## Dependence of the mean nearest-neighbour distance of Ta3W2 (Fmmm) on the strain along [100] under uniaxial stress

At what strain along [100] under uniaxial stress does the mean nearest-neighbour distance of Ta3W2 (Fmmm) come to 2.7316 Å, within 0.0005 Å? To find out, calculations were run with PBEsol in the unnamed code. Calculations are available only at the settings -3, -2, -1 and 0 %.

A first calculation at 0 % gives a value of 2.7385 Å.

At this stage the value was too high. It is known that stretching a crystal usually moves its atoms apart. The search therefore turned to -2 %, and the result was 2.7314 Å.

The result falls within the tolerance, which ends the search after two runs.